Search among films with (11-20) faces for a specified surface energy

Question: which of 16 films with (11-20) faces has a surface energy of 0.9 J/m², within 0.1 J/m²? The surface energy is calculated for one candidate at a time with MACE-MPA-0+D3(BJ) in MACE 0.3.16. For each candidate, the mean nearest-neighbour distance is already known from earlier calculations:

| candidate | crystal structure | film | mean nearest-neighbour distance (Å) |
|---|---|---|---|
| TiSiC2(11-20) | P3m1 | 4.9 Å | 1.8481 |
| Al2CO(11-20) | P-6m2 | 8.6 Å | 1.9390 |
| MgZnO2(11-20) | R-3m | 4.5 Å | 2.0479 |
| Al2PN(11-20) | P3m1 | 6.9 Å | 1.9611 |
| In2AsP(11-20) | R3m | 4.3 Å | 2.5356 |
| CdSnO3(11-20) | R-3 | 11.0 Å | 2.0855 |
| NaBiS2(11-20) | R-3m | 8.0 Å | 2.6493 |
| GaInSb2(11-20) | R3m | 6.8 Å | 2.6870 |
| CdHgTeSe(11-20) | R3m | 6.8 Å | 2.6829 |
| Al2GaSb3(11-20) | P3m1 | 8.8 Å | 2.6446 |
| YScAlN3(11-20) | P3m1 | 4.7 Å | 2.0475 |
| GaAlN2(11-20) | P3m1 | 4.8 Å | 1.8469 |
| LaMg2TaO6(11-20) | R-3 | 5.6 Å | 1.9520 |
| Li2TaNbO6(11-20) | R-3 | 10.4 Å | 1.9107 |
| Al2TeC(11-20) | R3m | 3.6 Å | 2.0715 |
| Al3As2P(11-20) | P3m1 | 6.0 Å | 2.3689 |

Earlier results for films with (11-20) faces show that those with a larger mean nearest-neighbour distance mostly have a lower surface energy. This guides the choice of candidates.

A first calculation for Al2GaSb3(11-20) returns 0.7 J/m². Next, In2AsP(11-20), picked for its smaller mean nearest-neighbour distance of 2.5356 Å because the last value was too low. It returns 0.6 J/m². The result for In2AsP(11-20) moved away from the target, against the rule of thumb, so mean nearest-neighbour distance is not all that counts. The search continues. Since the result falls short, Al3As2P(11-20) is chosen for its smaller mean nearest-neighbour distance of 2.3689 Å. Result: 0.9 J/m². Target of 0.9 J/m² met. This crystal is the one the search was after.